Finding the pressure that gives K3AuO (Pm-3m) the wanted mean nearest-neighbour distance

I looked for the pressure at which K3AuO (Pm-3m) has a mean nearest-neighbour distance of 2.770 Å, allowing 0.008 Å either way, using PBE in ABINIT. Runs are possible only at the following settings: 0, 1.5, 3 and 4.5 GPa.

The first run, at 0 GPa, gave 2.882 Å. With the result too high, I relied on the fact that pressure usually brings the atoms closer together. That points towards 1.5 GPa, which gave 2.817 Å. On a straight line through the two latest runs, the target falls at about 2.6 GPa. The run at 3 GPa, the closest available, gave 2.767 Å. As this is within the tolerance, no further runs were needed. The search took three runs in total.